**Searching crystals that contain cadmium for a wanted minimum direct gap**

We search 11 crystals that contain cadmium for a minimum direct gap of 1.178 eV, within 0.060 eV, calculating one candidate after another with r2SCAN as implemented in VASP. Before these calculations, all structures were relaxed with PBE. For guidance, the table below gives the known mean atomic mass of every candidate.

| candidate | structure | mean atomic mass (u) |
|---|---|---|
| CdSi2SnO7 | C2 | 36 |
| CdHgTeS | P2 | 118 |
| Cd6SeS5 | P3m1 | 76 |
| K4CdP2 | R-3m | 47 |
| Cd5SeS4 | C2/m | 77 |
| MgZn2CdO4 | P3m1 | 41 |
| CdTe | P6_422 | 120 |
| Be3Cd3Se5S | P3m1 | 66 |
| MgCd3O4 | Pm-3m | 53 |
| Cd4Te2SeS | P3m1 | 102 |
| MnCdTe2 | I-42d | 106 |

Earlier results for crystals that contain cadmium show that those with a higher mean atomic mass mostly have a smaller minimum direct gap, which helps guide the choice here.

Our first calculation, for CdSi2SnO7, yields 3.379 eV.

Too high, so a higher mean atomic mass is called for. The next choice is CdTe, at 120 u, and it yields 0.545 eV.

A linear estimate from the last two results points to a mean atomic mass near 101 u. The nearest remaining candidate is Cd4Te2SeS, at 102 u, which yields 0.472 eV.

Against the rule of thumb, the result for Cd4Te2SeS moved away from the target, so the mean atomic mass is clearly not all that counts. The search continues. Since the result is below the target, the next candidate should have a lower mean atomic mass. We pick Cd5SeS4 (77 u), which gives 0.385 eV.

The outcome for Cd5SeS4 runs against the rule of thumb, so the mean atomic mass cannot be all that matters. We proceed with the remaining candidates. Since the result is below the target, the next candidate should have a lower mean atomic mass. We pick K4CdP2 (47 u), which gives 1.204 eV.

That settles it: this is the crystal the search set out to find.